# Uniaxial stress of Mn3Fe9Co4 (Pmmm) as a function of strain along [001] under uniaxial stress

We want the strain along [001] under uniaxial stress that brings the uniaxial stress of Mn3Fe9Co4 (Pmmm) to 1.1 GPa. A deviation of up to 0.2 GPa is accepted. The runs use PBE, in VASP 6.6.1. Only a fixed set of settings is allowed: -1.5, -0.75, +0.75 and +1.5 %.

To begin, we take -0.75 %. This yields -1.2 GPa. The result so far is too low. Physics gives a guide here: more stretching needs more tensile stress. Following it, we choose +1.5 % and obtain 2.3 GPa. A linear estimate from the last two points puts the target near +0.73 %. We run at +0.75 %, the closest setting on offer, and get 1.2 GPa. The target is met, so the search finishes.